In this exercise, the biaxial strain in the (010) plane is varied until the band gap of ZrSi2Ge2SnN8 (Pm) lies within 0.030 eV of 1.686 eV. The band gap is calculated with PBE in CP2K. Runs can only be set up at the following settings: -3, -1.5, 0, +1.5 and +3 %.

At -1.5 %, the first run gives 1.994 eV.

This is too high, and a single run does not show which way to go, so a second run is made at 0 %. It gives 1.900 eV.

A straight line through the last two runs reaches the target at about +3.4 %. The nearest available setting is +3 %, which gives 1.407 eV.

Drawing a straight line through the last two results gives an estimate of about +1.3 %. We run at +1.5 %, the nearest available setting, and get 1.697 eV.

The target of 1.686 eV is now met within the tolerance, and the search is complete.